### Band gap of La2HfPbO6 (R-3) as a function of biaxial strain in the (0001) plane

This search varies the biaxial strain in the (0001) plane for La2HfPbO6 (R-3). The target is a band gap of 2.61 eV, give or take 0.01 eV. The calculations use PBEsol in CP2K. The geometries used here were relaxed with PBE first. The runs are limited to -1.5, 0, +1.5 and +3 %.

The search begins with a run at 0 %, which gives 2.51 eV. The value is below the target. The direction is not yet known, so a second run follows at +3 %. It gives 2.35 eV.

A straight line through the two latest points suggests -1.9 %. Running at -1.5 %, as close as the settings allow, gives 2.61 eV. This falls within the tolerance of the target value, 2.61 eV. The search ends after three runs.